### Locating a crystal with a given minimum direct gap among crystals that contain lead

Using GPAW with r2SCAN, we calculate the minimum direct gap of 14 crystals that contain lead, one at a time, looking for a value of 1.068 eV within 0.080 eV.

For each candidate the mean nearest-neighbour distance is known from earlier work, and the values are shown below.

```
candidate,mean nearest-neighbour distance (Å)
Pb4TeSeS2 (P3m1),2.8532
CdPb2SeS2 (I4/mmm),2.7859
CdPbTe2 (P3m1),2.9028
ZnSnPbCl6 (P312),2.5724
SrTi2PbO6 (Fm-3m),2.1263
SnPb4S5 (Immm),2.9517
Pb2SeS (P-4m2),2.8819
HgPbSe2 (P3m1),2.7472
SrPt2PbO6 (P-6m2),2.1650
ZrAl2PbO6 (P4/mmm),1.9896
Ca2Pb (antifluorite),3.2862
In2Pb2O5 (Ima2),2.1596
CaHfPb2O6 (P4mm),2.1474
TiPbSO2 (P4/mmm),2.2366
```

In earlier results for crystals that contain lead, crystals with a larger mean nearest-neighbour distance have usually had a smaller minimum direct gap. The search makes use of this trend.

1. The first candidate is SrPt2PbO6, whose minimum direct gap comes out at 1.821 eV.
2. Since the value is too high, we try ZnSnPbCl6, whose mean nearest-neighbour distance is larger at 2.5724 Å. The result is 1.983 eV.
3. The result for ZnSnPbCl6 moved away from the target, against the rule of thumb, so the mean nearest-neighbour distance is not all that matters. The search continues. Since the value is too high, we try CdPbTe2, whose mean nearest-neighbour distance is larger at 2.9028 Å. The result is 1.631 eV.
4. Too high. A larger mean nearest-neighbour distance should help, so Ca2Pb is next, with a mean nearest-neighbour distance of 3.2862 Å. It gives 1.018 eV.

This crystal meets the requirement, so no further candidates need to be checked.